This workflow looks for the share of V replaced by Ti that brings the density of VCo2Sn (Heusler) to 9.036 g/cm³, with a tolerance of 0.020 g/cm³. The calculations use PBEsol in VASP 6.6.1. The set of settings for which runs can be carried out is fixed to 0, 25, 50, 75 and 100 %.

The first run, at 100 %, gives 8.724 g/cm³. With the first run at the edge of the available settings already too low, the search can only continue in one direction. It proceeds to 75 %, where the result is 8.826 g/cm³. A straight line through the last two runs reaches the target at about 24 %. The nearest available setting is 25 %, which gives 9.032 g/cm³. This value matches 9.036 g/cm³ within the tolerance, which ends the search.